**Screening crystals of two elements for a target band gap**

Which of 12 crystals of two elements has a band gap of 6.9 eV, within 0.2 eV? We calculate the band gap for one candidate at a time with G0W0@PBE in VASP 6.6.1. A relaxation with rVV10 precedes these calculations and supplies the crystal structures. We already know the mean atomic mass of each candidate. The values follow.

| candidate | structure | mean atomic mass (u) |
|---|---|---|
| SnS | Pnma | 75 |
| WS2 | P6_3/mmc | 83 |
| BN | wurtzite | 12 |
| AlN | wurtzite | 20 |
| BN | R3m | 12 |
| GeS | Pnma | 52 |
| BP | zinc blende | 21 |
| PbI2 | P6_3mc | 154 |
| BN | Fmm2 | 12 |
| GeTe | rock salt | 100 |
| MoO3 | P2_1/m | 36 |
| WTe2 | P6_3/mmc | 146 |

The search draws on earlier results for crystals of two elements, which show that a higher mean atomic mass mostly comes with a smaller band gap.

For the first candidate, WTe2, the calculation yields a band gap of 1.1 eV.

The result lies below the target. We move to a lower mean atomic mass and take BN (wurtzite) (12 u), which yields 6.8 eV.

This crystal is the one the search looks for, so the search ends here.